**Dependence of the ionisation energy of PtSnSe2S2 (single layer) on biaxial strain in its plane**

For PtSnSe2S2 (single layer), we seek the biaxial strain in its plane giving an ionisation energy of 5.685 eV, with a tolerance of 0.010 eV, from PW91 calculations carried out in PySCF. Prior to these calculations, the structures were relaxed with PBE. Calculations are available only at 0, +0.8, +1.6 and +2.4 %.

We begin at 0 %, which gives 5.534 eV. At the extreme setting the first result was too low, which leaves settings on one side only. The next run, at +1.6 %, gave 5.661 eV. The change went the right way but fell short. Continuing to +2.4 % gives 5.720 eV. The search ends unsuccessfully: +1.6 % and +2.4 % are neighbours whose results enclose 5.685 eV, yet both miss the tolerance. Interpolating linearly gives about +1.93 %. Of the two, +1.6 % is closer, at 5.661 eV.